Target: a minimum direct gap of 0.489 eV, with a tolerance of 0.090 eV, from a pool of 13 crystals of three elements. We calculate candidates one by one with LDA in CP2K 2026.2. We already have the mean atomic mass of each candidate, shown below.

| candidate | structure | mean atomic mass (u) |
|---|---|---|
| GaAlP2 | Pmn2_1 | 40 |
| Al4GaAs5 | Imm2 | 55 |
| Zn4HgTe5 | R3m | 110 |
| Y2CdSe4 | P3m1 | 87 |
| NaAgCl2 | P-3m1 | 50 |
| Al3GaO6 | R-3 | 25 |
| Zn3Se2S | Imm2 | 64 |
| CaMg2As2 | P-3m1 | 48 |
| CuAsF4 | R-3m | 36 |
| ScInN2 | R3m | 47 |
| ScAlO3 | I4/mcm | 24 |
| AlBi3O6 | R3 | 75 |
| GeSiC2 | P-4m2 | 31 |

For crystals of three elements, earlier results point to a pattern: when the mean atomic mass is higher, the minimum direct gap is mostly smaller. We choose candidates with that in mind. For AlBi3O6, the first candidate, the minimum direct gap is 2.313 eV. Since that is too high, we choose Zn4HgTe5, with a higher mean atomic mass of 110 u, and obtain 0.561 eV. So this crystal is the one we were looking for.